## Solution: choosing among sheets that contain titanium by work function

Problem: which of 9 sheets that contain titanium has a work function of 5.74 eV, to within 0.02 eV? We calculate the work function with PBEsol in Quantum ESPRESSO, one candidate at a time. Earlier calculations give the mean nearest-neighbour distance of each candidate, as listed in the table below.

```
candidate,mean nearest-neighbour distance (Å)
TiS2,2.40
ZrTiSe4,2.57
Zr3TiSe8,2.61
TiVO4,1.93
TiMo2Se6,2.50
TiPBr,2.47
ZrTi3Se4S4,2.46
TiSeS,2.44
TiMo2S6,2.38
```

Earlier results for sheets that contain titanium show that those with a larger mean nearest-neighbour distance mostly have a smaller work function. We use this to decide which candidate to try next.

We start with Zr3TiSe8 and obtain 5.33 eV.

As the value falls short of the target, the next candidate is chosen with a smaller mean nearest-neighbour distance. This is TiMo2S6 (2.38 Å), which yields 5.73 eV.

This is the crystal that meets the target of 5.74 eV, so the search is complete.